Which of 16 crystals of space group Pm has a formation energy of -0.976 eV/atom, within 0.070 eV/atom? The formation energy is calculated with PBE in Quantum ESPRESSO 7.5, one candidate at a time.

Listed below: the known mean atomic mass of all candidates.

| candidate | mean atomic mass (u) |
|---|---|
| Sc4Ga3BN8 | 31.99 |
| Ga3In3SbAs4P | 83.84 |
| Zr4Ti3VSi8 | 49.01 |
| HfSi3Pb2N8 | 56.37 |
| SiGe5Sb8 | 97.52 |
| Lu2AlGaIn2N6 | 63.36 |
| BeCd2HgS4 | 70.33 |
| NiPdPt4Si3 | 114.41 |
| AlGa5Sb3As2P | 76.81 |
| NiPdSiGe | 66.46 |
| Ga10SbAsP8 | 57.09 |
| Ti2NbMoO8 | 34.38 |
| ZnCd2HgTe2Se2 | 112.99 |
| Al4PN3 | 22.62 |
| Na2SbH2Cl | 34.20 |
| Ti2SnPb3O9 | 65.34 |

Earlier results for crystals of space group Pm show that those with a higher mean atomic mass mostly have a higher formation energy. This guides the choice.

The first candidate is AlGa5Sb3As2P, and its formation energy comes out as -0.239 eV/atom. With the value too high, HfSi3Pb2N8 is tried next for its lower mean atomic mass of 56.37 u. Result: -0.270 eV/atom. Since the result exceeds the target, Sc4Ga3BN8 follows, with a lower mean atomic mass of 31.99 u, and yields -0.966 eV/atom. Sc4Ga3BN8 meets the target of -0.976 eV/atom with -0.966 eV/atom, after three runs.